Finding a target density among crystals of three elements

Calculations in the unnamed code with r2SCAN give the density of one candidate at a time. The search covers 15 crystals of three elements. The target is 5.488 g/cm³, within 0.200 g/cm³. The table lists the known mean atomic mass of each candidate:

```
candidate              mean atomic mass (u)
GaIn6As7 (R3m)                         91.6
RbAgSe (half-Heusler)                  90.8
InTlSe2 (I4/mcm)                      119.3
ZnHg2Te3 (I2_12_12_1)                 141.6
HfNb3O8 (P-42m)                        48.8
Cu2PtW (P4/mmm)                       126.5
Sn2AsP (P4/mmm)                        85.8
Ca2Mn2O5 (Pbam)                        30.0
Zn2TeSe (P3m1)                         84.3
In2Ni3Sn (P-6m2)                       87.4
NbMoGe4 (P4/mmm)                       79.9
Al5RhMo2 (P4/mmm)                      53.7
Sc2AsS (R-3m)                          49.2
Y2GaN3 (P3m1)                          48.3
Al2InN3 (P6_3mc)                       35.1
```

We can use a trend here. Earlier results for crystals of three elements show that the density is mostly higher where the mean atomic mass is higher. This points to the next candidate.

The first candidate is ZnHg2Te3. Its density comes out at 7.927 g/cm³. Above target, so the search turns to a lower mean atomic mass. InTlSe2 has 119.3 u and gives 6.866 g/cm³. By a straight line through the last two points, the target needs a mean atomic mass near 90.3 u. RbAgSe is closest, at 90.8 u, and gives 4.814 g/cm³. The linear estimate is a mean atomic mass of about 100.2 u. Nearest among the rest is GaIn6As7, with 91.6 u. Its result is 5.495 g/cm³. It meets the tolerance. This crystal is the answer, found after four runs.